Using vdW-DF-C09 in SIESTA 5.4.2, we calculate the formation energy of 15 crystals of space group Cm one at a time until one lies within 0.05 eV/atom of -2.58 eV/atom. The table below lists the mean nearest-neighbour distance of each candidate from earlier calculations.

| candidate | mean nearest-neighbour distance (Å) |
|---|---|
| Ta3AlCo6Ir2 | 2.413 |
| Si2GeSn5 | 2.655 |
| Ni3Sn3Sb | 2.583 |
| K4AgAuSbAs | 2.988 |
| GaSb3Te2Se4 | 2.816 |
| SbAsTe2S | 2.718 |
| GaInAsP | 2.461 |
| Ga2In3N5 | 2.025 |
| SnPb | 2.908 |
| SiSn2Pb | 2.702 |
| ScGa5N6 | 1.967 |
| V3MoO8 | 1.815 |
| Al7InAs3P5 | 2.411 |
| AlGa5N6 | 1.940 |
| WMoTe2S2 | 2.529 |

For crystals of space group Cm, earlier results link a larger mean nearest-neighbour distance to a higher formation energy in most cases. The choice of candidates follows this rule. The search begins with WMoTe2S2, which gives -0.55 eV/atom. Since the value is above the target, the next choice is V3MoO8, whose mean nearest-neighbour distance is smaller at 1.815 Å. The result is -2.57 eV/atom. With this result the target of -2.58 eV/atom is met, and the search among the crystals is complete.